Which of 13 crystals that contain tungsten has a formation energy of −0.74 eV/atom, within 0.04 eV/atom? The formation energy is calculated with PBE+D3(BJ) in GPAW 26.7.0, one candidate at a time.

For each candidate, the mean atomic mass is available in advance, as shown below.

| candidate | structure | mean atomic mass (u) |
|---|---|---|
| Ti2NbWS8 | P-6m2 | 52.4 |
| WTeSe | R3m | 130.1 |
| WMoTe4 | Cm | 131.7 |
| WMoAs2I2 | Pm | 113.9 |
| W2Se3S | P-3m1 | 106.1 |
| NbWTe4 | Cm | 131.2 |
| NbW3S8 | Pmm2 | 75.1 |
| VW2MoS8 | P3m1 | 64.3 |
| Nb2W2Se7S | Pm | 94.9 |
| NbWSeS3 | Cm | 75.3 |
| WMo3S8 | Cmcm | 60.7 |
| W4TeS7 | P3m1 | 90.6 |
| WAs2 | I4/mmm | 111.2 |

The choice is guided by earlier results for crystals that contain tungsten, in which the formation energy is mostly higher where the mean atomic mass is higher.

1. The first candidate is VW2MoS8, and its formation energy comes out as −0.99 eV/atom.
2. Too low a value calls for a higher mean atomic mass, and NbW3S8, with 75.1 u, is calculated next, yielding −1.02 eV/atom.
3. Contrary to the rule of thumb, the result for NbW3S8 moved away from the target. The mean atomic mass is therefore not a sufficient guide, and the search is continued. As the value lies below the target, W4TeS7 is selected, having a higher mean atomic mass of 90.6 u. It gives −0.82 eV/atom.
4. By a straight line through the last two points, the target lies near a mean atomic mass of 96.8 u. Nb2W2Se7S, with 94.9 u, comes closest and gives −0.75 eV/atom.

This crystal is accordingly taken as the one that was looked for, and no further crystals are examined.